**A search among crystals of four elements for a given band gap**

Which of 13 crystals of four elements has a band gap of 3.07 eV, within 0.10 eV? The band gap is calculated with HSE06@PBE in GPAW 26.7.0, one candidate at a time. Before the property calculations, each structure was relaxed with r2SCAN.

Known values of mean atomic mass for all candidates:

| candidate | mean atomic mass (u) |
|---|---|
| HfSi2GeO8 (P222_1) | 36.27 |
| Ge6Sn2TeSe7 (Pm) | 84.60 |
| Cs2TeICl5 (I4mm) | 77.51 |
| Ba2YTaO6 (P4/mmm) | 64.05 |
| Ge2PbTe2Se (Cm) | 114.44 |
| AlInPO5 (P1) | 31.60 |
| Al2Ga4AsP5 (P1) | 46.89 |
| MgSnTeSe (Ima2) | 87.40 |
| MgCdHgTe3 (Imm2) | 120.02 |
| BeCd5SeS5 (Cm) | 67.53 |
| Zr2AlAgO6 (Pmm2) | 41.33 |
| Cd3Pb3SeS5 (P3m1) | 99.84 |
| MgAg2C2O6 (R-3) | 32.73 |

Among crystals of four elements, a higher mean atomic mass has mostly gone with a smaller band gap in earlier results, and the search uses this as a guide.

The first candidate is Al2Ga4AsP5, with a band gap of 2.22 eV.

Below target, so the search moves to AlInPO5, with a lower mean atomic mass (31.60 u), and obtains 4.11 eV.

A linear estimate from the last two results points to a mean atomic mass near 40.01 u. The closest remaining candidate is Zr2AlAgO6, at 41.33 u, with 3.12 eV.

This is the crystal the search was looking for.